## Screening crystals that contain hydrogen by formation energy

Among 9 crystals that contain hydrogen, we want one whose formation energy is -0.2384 eV/atom, within 0.0500 eV/atom. The formation energy comes from MACE-MPA-0 calculations in MACE, one crystal at a time. Earlier calculations give the mean nearest-neighbour distance of each candidate. The table lists them.

```
candidate            mean nearest-neighbour distance (Å)
CdSiH2O4 (Pm)                                       1.40
NaCdHBr2 (Pmmm)                                     2.56
Ca2MgAs2H4O10 (P-1)                                 1.57
Zr2VCoH6 (Amm2)                                     1.79
Th2InH4 (I4/mcm)                                    2.26
ThPd2H2 (P6/mmm)                                    2.00
CuSiH2O4 (Pm)                                       1.37
CsRbH2 (R-3m)                                       3.06
KP2HO6 (R32)                                        1.79
```

We use a trend from earlier results. In crystals that contain hydrogen, a larger mean nearest-neighbour distance usually comes with a higher formation energy.

Candidate 1 is NaCdHBr2. We get a formation energy of -0.8977 eV/atom. Too low. We move to a larger mean nearest-neighbour distance and choose CsRbH2, whose mean nearest-neighbour distance is 3.06 Å. The result is -0.2134 eV/atom. So this crystal is the one we wanted. We stop.